**Finding the biaxial strain in the (10-10) plane that gives InAgAu2Sn (P3m1) a chosen in-plane stress**

The question here is at which biaxial strain in the (10-10) plane the in-plane stress of InAgAu2Sn (P3m1) reaches 0.36 GPa, within 0.05 GPa. We answer it with calculations using PBE in GPAW. Keep in mind that runs exist for -2.4, -1.2, +1.2 and +2.4 % only.

We start at -2.4 %, which gives -0.28 GPa.

We know that more stretching needs more tensile stress. With the value too low, the next run uses +1.2 % and gives 0.39 GPa.

Since this is within the tolerance, the search is complete.

An interpolation between the runs suggests that exactly 0.36 GPa corresponds to about +1.04 %.